Using PET-MAD-S 1.6 in UPET, we search for the biaxial strain in the (001) plane at which the density of NiAs2 (Pnnm) comes to 7.01 g/cm³, allowing a deviation of 0.01 g/cm³. We can run the calculation only at -1.6, -0.8, 0, +0.8 and +1.6 %.

At 0 %, the starting point, the calculation yields 7.08 g/cm³. So far the value is too high. Given that stretching a crystal usually lowers its density, the search turns to +1.6 %, where the calculation yields 6.96 g/cm³. A straight line through the two latest runs meets the target near +0.93 %. The closest setting on offer is +0.8 %. It returns 7.01 g/cm³. This lies within the tolerance, and the search ends after three runs.